Reaching a target volume per atom in Al5Ni3 (P4/mmm) by varying the biaxial strain in the (001) plane

We want the biaxial strain in the (001) plane at which Al5Ni3 (P4/mmm) has a volume per atom of 12.66 Å³. A deviation of up to 0.01 Å³ is acceptable. The calculations use PBEsol in VASP 6.6.1. Runs are available only at -2, -1, 0, +1 and +2 %.

The first run, at 0 %, gives 12.73 Å³. At this point the value is too high. A known fact helps here: stretching a crystal usually gives it more volume. It points the search toward -1 %. The value for -1 % is 12.66 Å³. That result is close enough to the target of 12.66 Å³. The search stops here.